For AlInAsP (P3m1), we vary the biaxial strain in the (0001) plane and calculate the density with PBEsol in Quantum ESPRESSO 7.5 until it meets 4.228 g/cm³, within 0.007 g/cm³. The search is limited to the settings -0.75, 0, +0.75 and +1.5 %.

We start at 0 % and obtain 4.272 g/cm³. The current result is too high, and stretching a crystal usually lowers its density. The next run therefore uses +0.75 % and yields 4.225 g/cm³. The result matches the target of 4.228 g/cm³ within the tolerance, and the search stops after two runs.